## Finding the pressure at which MgF2 (rutile) reaches a chosen volume per atom

The aim here is to find the pressure at which the volume per atom of MgF2 (rutile) reaches 10.44 Å³, within 0.03 Å³. This is done with calculations using PBEsol in VASP. Only a fixed set of settings is available for the runs, namely 0, 2, 4 and 6 GPa.

At 4 GPa, the first calculation gives 10.50 Å³.

At this stage the value is too high. Since pressure lowers the volume per atom, the search moved to 6 GPa, and the calculation there gave 10.34 Å³. No setting gives a result within the tolerance. The settings 4 GPa and 6 GPa are next to each other, and the target of 10.44 Å³ falls between their results. Of the two, 4 GPa comes closest with 10.50 Å³, and a linear interpolation places the target at roughly 4.8 GPa.